The question here is which biaxial strain in the (111) plane gives Ge7C (P-43m) a strain normal to the plane of 1.480 %, within 0.200 %, and we settled it with CHGNet 0.3.0 calculations in the chgnet package. Calculations are available only at -1.6, -0.8, +0.8 and +1.6 %, so the answer is limited to these settings.

We started at -1.6 %, which gives 2.342 %. Given that a crystal that is stretched in a plane usually gets thinner across it, a value that is too high points toward -0.8 %, and the run there gave 1.448 %. The target, 1.480 %, is thus reached within the tolerance after two runs, and the search ends.